The aim is to find which of 12 crystals that contain lead has a density of 7.7 g/cm³, within 0.1 g/cm³. The density is calculated for one candidate at a time, with WC in GPAW 26.7.0.

The mean atomic mass of each candidate is already known and listed below.

| candidate | structure | mean atomic mass (u) |
|---|---|---|
| Pb4SeS3 | Pm-3m | 125 |
| GeSnPb2 | P-4m2 | 151 |
| Si5PbC6 | P31m | 35 |
| PbTe | CsCl type | 167 |
| GeSn2Pb | P3m1 | 129 |
| Li2HfPbSe4 | Pmm2 | 89 |
| Ge3Pb | P-4m2 | 106 |
| PbTiO3 | P4mm | 61 |
| Sc2Pd2Pb | P4/mbm | 102 |
| LaPbBi2 | P4/mmm | 191 |
| Pb3Te2Se | I4/mmm | 159 |
| Ba2TiPbO6 | Fm-3m | 63 |

The choice of candidates rests on earlier results for crystals that contain lead. In these, the density is mostly higher where the mean atomic mass is higher.

1. The first calculation is for Si5PbC6. It yields a density of 5.1 g/cm³.
2. Being below the target, this calls for a candidate with a higher mean atomic mass. GeSn2Pb, at 129 u, gives 6.5 g/cm³.
3. A result that is too low calls for a higher mean atomic mass. The candidate PbTe has 167 u. It yields 9.3 g/cm³.
4. A straight line through the last two points indicates a mean atomic mass of about 145 u, and GeSnPb2, whose mean atomic mass of 151 u is the nearest among the rest, returns 7.3 g/cm³.
5. A straight line through the last two results puts the target at a mean atomic mass of about 154 u. Of the crystals left, Pb3Te2Se comes nearest (159 u) and gives 8.4 g/cm³.

The search ended after five runs without a match. The results so far and the rule that guided the search place the wanted crystal at a mean atomic mass between 151 u and 159 u. None of the untried candidates has a mean atomic mass in that interval. The closest result was that of GeSnPb2, at 7.3 g/cm³.